## Volume per atom of CdF2 (fluorite) versus share of Cd replaced by Ba: search for a target value

The volume per atom of CdF2 (fluorite) should reach 13.119 Å³, within 0.300 Å³. The share of Cd replaced by Ba needed for this is found by PET-OMAD-S calculations in UPET 0.3.1. The available settings are limited to 0, 25, 50, 75 and 100 %.

The run at 100 % comes first and gives 19.451 Å³. With the value of the first run too high at the extreme setting, the search can proceed in one direction only. It continues with 75 %, giving 17.671 Å³.

A straight line through the two latest results meets the target near 11 %, so 0 % is run next. It gives 13.052 Å³. The result meets the target of 13.119 Å³ within tolerance, so the search stops here, after three runs.

The runs described above are collected below in the order performed.

| share replaced (%) | volume per atom (Å³) |
|---|---|
| 100 | 19.451 |
| 75 | 17.671 |
| 0 | 13.052 |